The aim was to find which of 13 crystals that contain gallium has a bulk modulus of 67.11 GPa to within 7.00 GPa. Candidates were calculated one after another with VASP at the PBEsol level.

Values of the formation energy are available from earlier calculations for all candidates and are collected in the following table.

```
candidate,formation energy (eV/atom)
Al2Ga3InN6 (P-4m2),-0.7823
AlGaIn2N4 (P3m1),-0.4553
AlGa2As2N (Imm2),-0.3105
YGa2InN4 (P2/m),-0.4633
AlGa2InSb3P (Pm),-0.1106
GaIn2Cu3O6 (P-3m1),-1.2182
Sc2AlGaO6 (P-6m2),-3.0866
AlGa3P2N2 (Cmm2),-0.4001
HfGaAu (half-Heusler),-0.5328
NaGa2 (I4/mmm),-0.0535
YSc2GaN4 (Cmmm),-1.4768
AlGa3H12 (R-3m),0.1544
ScAlGaN3 (I4mm),-1.1406
```

For crystals that contain gallium, earlier results indicate that the bulk modulus is mostly lower when the formation energy is higher. This relation was applied in selecting the candidates.

1. The calculation for GaIn2Cu3O6, chosen as the first candidate, yielded 141.11 GPa.
2. As the value was too high, AlGa2As2N was taken next because of its higher formation energy of -0.3105 eV/atom. A value of 92.82 GPa was obtained.
3. Since the value exceeded the target, NaGa2, with a higher formation energy of -0.0535 eV/atom, was calculated next, yielding 37.08 GPa.
4. Fitting a straight line to the last two results pointed to a formation energy of about -0.1920 eV/atom. Next was AlGa2InSb3P, with -0.1106 eV/atom, the nearest available. Result: 53.85 GPa.

The search did not yield the wanted crystal. According to the rule followed and the results collected, its formation energy should lie between -0.3105 eV/atom and -0.1106 eV/atom. No candidate that remains untried has a formation energy in this interval. The closest result was obtained for AlGa2InSb3P, for which 53.85 GPa was computed.